Which of these 10 crystals that contain zirconium has a minimum direct gap of 3.69 eV, give or take 0.10 eV? One candidate at a time, r2SCAN calculations in GPAW answer that. The table below lists the formation energy of each candidate, as known from earlier calculations.

| candidate | structure | formation energy (eV/atom) |
|---|---|---|
| ZrP2S6 | Fdd2 | -0.824 |
| ZrSnS4 | Imma | -1.112 |
| ZrTi2Pb3O9 | Pm | -2.583 |
| Cs2ZrI6 | Fm-3m | -1.656 |
| Mg2ZrTiO6 | P4/mmm | -2.714 |
| ZrHf2TiO8 | Cmmm | -3.610 |
| Zr3HfSe8 | C2/m | -1.496 |
| ZrO2 | P2_1/c | -3.769 |
| Zr2HfS6 | P-3m1 | -1.526 |
| CaZr2PbO6 | Pmm2 | -3.100 |

To pick the next candidate, it helps that earlier results for crystals that contain zirconium show the minimum direct gap mostly falling as the formation energy rises: a higher formation energy tends to mean a smaller minimum direct gap. First up is ZrO2, which gives 4.20 eV. That is too high, so a crystal with a higher formation energy comes next: CaZr2PbO6, whose formation energy is -3.100 eV/atom. It gives 3.75 eV. It falls within the tolerance, so the crystal has been found.